Crystals that contain barium with a given formation energy

Target: a formation energy of −1.04 eV/atom (within 0.10 eV/atom) among 17 crystals that contain barium. Candidates are calculated one at a time with PBEsol using GPAW. Earlier calculations give the mean nearest-neighbour distance of each candidate, listed below.

| candidate | mean nearest-neighbour distance (Å) |
|---|---|
| Ba3GeSe4 (P4/mmm) | 3.051 |
| Ba3Ta4Pb3S16 (C2/m) | 2.419 |
| BaSrHfSnO6 (P2/m) | 2.200 |
| Ba2NbSbS6 (P-3m1) | 2.648 |
| Ba2TaVO6 (P4/mmm) | 2.150 |
| BaSeO3 (P2_1/m) | 1.925 |
| Ba2SrSO6 (Fm-3m) | 2.007 |
| BaSrZr2S6 (P-6m2) | 2.699 |
| Ba2LaNbO6 (P4/mmm) | 2.262 |
| BaCu2Se2 (I4/mmm) | 2.654 |
| Ba2TaBiO6 (Fm-3m) | 2.229 |
| BaReO3 (P6_3/mmc) | 2.172 |
| BaCaZr2O6 (Cmmm) | 2.192 |
| BaZrB2O6 (R-3) | 1.587 |
| BaSrAlGa3 (P3m1) | 2.857 |
| BaBiO3 (Fm-3m) | 2.326 |
| BaSr3 (Fm-3m) | 4.096 |

Within crystals that contain barium, earlier data link a larger mean nearest-neighbour distance with a higher formation energy in most cases. This guides the choice, and the rule is not applied beyond crystals that contain barium.

1. The first candidate is BaSrAlGa3, with a formation energy of −0.42 eV/atom.
2. The result exceeds the target. Next is Ba3Ta4Pb3S16, whose mean nearest-neighbour distance is smaller at 2.419 Å, and it gives −1.07 eV/atom.

This crystal is the one that was looked for. No further candidates are checked.